**Search over biaxial strain in the (001) plane for the volume per atom of La2Sb (I4/mmm)**

The question was at which biaxial strain in the (001) plane the volume per atom of La2Sb (I4/mmm) reached 33.39 Å³, within 0.08 Å³. It was answered with PET-OMat-S calculations in UPET. Runs were available for -2, -1, 0, +1 and +2 %, and only for these.

At 0 %, the starting point, the result was 32.93 Å³.

The result up to this point was too low, and stretching a crystal usually gives it more volume. The search accordingly moved to +2 %, where the value was 33.77 Å³.

The straight line through the last two points crossed the target at about +1.1 %. At +1 %, the nearest setting, the result was 33.35 Å³.

The result lay within the tolerance of the target, so no further runs were made.